The aim was to find the thickness of a film with (100) faces that brings the surface energy of NbMo (Cmmm) to 2.71 J/m², within 0.01 J/m². I calculated it with SevenNet-0 in SevenNet 0.13.0. The answer has to come from runs at 4.8, 6.4, 8 and 9.6 Å, as I cannot run at any other setting.

My first run was at 8 Å, and the result is 2.76 J/m².

Since the result is too high and one run cannot show the direction, I ran a second calculation at 6.4 Å. The result is 2.78 J/m².

Wrong direction. On the other side, at 9.6 Å, the result is 2.71 J/m².

This is within the tolerance, so I ended the search here.